# Target ionisation energy of AlSe (C2/m): scan over number of layers

We searched for the number of layers that brought the ionisation energy of AlSe (C2/m) to 5.51 eV, within 0.01 eV, using HSE06@PBE calculations in GPAW 26.7.0. All structures used here had first been relaxed with r2SCAN+D3(BJ). Runs could be carried out only at 1, 2, 3 and 5 layers.

A first run was made at 2 layers. It gave 5.39 eV. This came out too low, but one run alone did not show the direction, so a second run followed at 5 layers, giving 5.26 eV.

The last step went the wrong way, so the next run was made on the other side, at 1 layer. It gave 5.51 eV. This result, 5.51 eV at 1 layer, met the target, and the search was complete after three runs.

Below, the runs are listed in the order they were made.

```
layers,ionisation energy (eV)
2,5.39
5,5.26
1,5.51
```